This search looked for the pressure that brought the mean nearest-neighbour distance of MnNiSi (P6_3/mmc) to 2.3563 Å, with a tolerance of 0.0020 Å, using MACE-MPA-0 in MACE. Runs were possible only at the following settings: 0, 1.5, 3 and 6 GPa.

A first calculation was made at 1.5 GPa. The result was 2.3646 Å. At this point the result was too high. It is known that pressure usually brings the atoms closer together. The search therefore moved to 6 GPa, which gave 2.3396 Å. A straight line through the last two runs reached the target at about 3.0 GPa. The nearest setting available was 3 GPa, which gave 2.3558 Å. This value was accepted as within the tolerance, which ended the search.